Setting the lattice parameter b of SiGe (Cm) by pressure

The goal is the pressure at which SiGe (Cm) has a lattice parameter b of 3.895 Å, to within 0.002 Å. Each run uses LDA in VASP. The available settings are 0, 1, 2 and 3 GPa. No others can be computed.

A first calculation at 1 GPa gives 3.908 Å. Current value: too high. Because pressure usually shortens the lattice parameters, we move to 2 GPa. Result: 3.894 Å. With 3.894 Å, the run at 2 GPa meets the target of 3.895 Å. In total, two runs were needed.